For SrO (rock salt), the thickness of a film with (001) faces is sought at which the band gap equals 2.564 eV to within 0.006 eV. The runs use PBEsol in VASP 6.6.1. Calculations can be done at 7.7, 10.3, 12.8 and 15.4 Å and at no other setting.

At 15.4 Å, the first run gives 2.588 eV.

A value that is too high at the outermost setting leaves a single direction open. The search therefore continues with 12.8 Å and obtains 2.568 eV. This agrees with 2.564 eV to within the tolerance, and the search is complete.